For CoPtO2 (R-3m), find the strain along [0001] under uniaxial stress that gives a density of 11.49 g/cm³, to within 0.01 g/cm³. You compute each setting with PET-MAD-S 1.6 in UPET. For this task, you pick your runs from 0, +0.75, +1.5 and +2.25 % and from nothing else.

The first run, at 0 %, gives 11.63 g/cm³. So far the result is too high. We know that stretching a crystal usually lowers its density. This tells us which side to search, and the next run uses +1.5 %, which gives 11.53 g/cm³.

A straight line through the two latest points meets the target at roughly +2.10 %. At +2.25 %, the nearest setting, the result is 11.49 g/cm³. That meets the target within the tolerance. The search ends here, after three runs.

Here are all the runs so far, listed in the order in which they were done.

```
strain (%),density (g/cm³)
0,11.63
1.5,11.53
2.25,11.49
```